Picking a candidate from crystals that contain silicon with a given minimum direct gap

The question is which of 14 crystals that contain silicon has a minimum direct gap of 6.3 eV, within 0.2 eV. The minimum direct gap is calculated with HSE06+D3(BJ) in VASP 6.6.1, one candidate at a time. The crystal structures were relaxed beforehand with PBE, not with the method used for these values.

Here are the candidates with their mean atomic mass, which is known beforehand.

<table>
<tr><th>candidate</th><th>structure</th><th>mean atomic mass (u)</th></tr>
<tr><td>Si2PbC3</td><td>P3m1</td><td>49.9</td></tr>
<tr><td>SiC</td><td>P3m1</td><td>20.0</td></tr>
<tr><td>Si5GeN8</td><td>Pm</td><td>23.2</td></tr>
<tr><td>SiO2</td><td>I-42d</td><td>20.0</td></tr>
<tr><td>SiS2</td><td>I-42d</td><td>30.7</td></tr>
<tr><td>Si2SnC3</td><td>P3m1</td><td>35.2</td></tr>
<tr><td>Si2GeC3</td><td>P3m1</td><td>27.5</td></tr>
<tr><td>BeSiN2</td><td>Pna2_1</td><td>16.3</td></tr>
<tr><td>SiSe2</td><td>I-42d</td><td>62.0</td></tr>
<tr><td>Mg2SiO4</td><td>spinel</td><td>20.1</td></tr>
<tr><td>SiO2</td><td>P3_121</td><td>20.0</td></tr>
<tr><td>SnSiO4</td><td>Pmn2_1</td><td>35.1</td></tr>
<tr><td>Si3GeO8</td><td>Cmmm</td><td>23.7</td></tr>
<tr><td>ZnCdSi2O6</td><td>R3</td><td>33.0</td></tr>
</table>

What helps in picking candidates is that, for crystals that contain silicon, earlier results mostly pair a higher mean atomic mass with a smaller minimum direct gap. I started with Si3GeO8, which gives 5.6 eV. To bring the value up, the next candidate needs a lower mean atomic mass. That is SiO2 (I-42d), with 20.0 u, which gives 7.5 eV. Drawing a straight line through the last two points, the target sits near a mean atomic mass of 22.3 u. The closest remaining crystal is Si5GeN8, at 23.2 u, which gives 5.6 eV. Fitting a straight line to the last two results gives a mean atomic mass of about 22.0 u. The remaining candidate closest to that is Mg2SiO4 (20.1 u), and it comes out at 6.6 eV. So the search ends without a hit. Going by the results so far and the rule that guided the search, the crystal we want should have a mean atomic mass between 20.1 u and 23.2 u, but none of the candidates left untried falls in that window. The closest we got was Mg2SiO4's, at 6.6 eV, after four runs.